Which of these 12 crystals of space group P-6m2 has a Fermi velocity of 8.22 ×10⁵ m/s, within 0.20 ×10⁵ m/s? To find out, we calculate the Fermi velocity candidate by candidate, with WC in FLEUR. The crystal structures were not relaxed with the same method. That step had already been done with PBEsol. Each candidate comes with a known mean atomic mass, listed here.

```
candidate  mean atomic mass (u)
HfMoN2                    75.61
Mo2SbAs                   97.15
TiMoN2                    42.96
AgAu2Sb                  155.89
HfWC2                     96.59
AgAu2Sn                  155.13
ZrTaC2                    74.05
NbVC2                     41.97
ZrGeN2                    47.97
AgAu2Bi                  177.70
ZrMoN2                    53.80
Cu2AuSn                  110.69
```

To choose among the candidates, we use a trend seen in earlier results for crystals of space group P-6m2: those with a higher mean atomic mass mostly show a higher Fermi velocity.

The first candidate is HfMoN2, and its Fermi velocity comes out as 2.92 ×10⁵ m/s.

That lies below the target, so we look for a higher mean atomic mass. The choice is AgAu2Bi, whose mean atomic mass is 177.70 u, and the result is 8.58 ×10⁵ m/s.

A linear estimate gives a mean atomic mass of about 171.21 u. Among the remaining candidates, AgAu2Sb comes closest at 155.89 u. It gives 8.34 ×10⁵ m/s.

This is close enough to the target, so we have found the crystal in question.